For InTe (single layer), I determine with SevenNet-0 calculations in SevenNet 0.13.0 the share of In replaced by Ga at which the mean nearest-neighbour distance comes to 2.858 Å within 0.010 Å. For this question I was limited to 0, 25, 50, 75 and 100 %.

I start at 25 % and obtain 2.780 Å.
The value so far falls short of the target. To find the right direction, I make a second run at 50 % and find 2.693 Å.
A linear estimate from the last two points gives about 3 %. I therefore run at 0 %, the nearest available setting, and get 2.862 Å.
The result agrees with 2.858 Å within the tolerance, which concluded the search. In total I made three runs.

The runs are summarized below in the order in which they were made.

```
share replaced (%)  mean nearest-neighbour distance (Å)
25                                                2.780
50                                                2.693
0                                                 2.862
```